I search for the biaxial strain in the (110) plane that gives SiO2 (I-42d) a density of 1.979 g/cm³ (tolerance 0.008 g/cm³), calculating with HSE06 in VASP. Runs are possible at 0, +1.5, +3 and +4.5 % only, so I have to work with those points.

First run at 0 %: 2.148 g/cm³. Stretching a crystal usually lowers its density. With the current value too high, that points me to +3 %, and the run there gives 2.036 g/cm³. A straight line through the last two runs reaches the target at about +4.5 %. The nearest available setting is +4.5 %, which gives 1.983 g/cm³. Close enough to 1.979 g/cm³. I stop the search after three runs.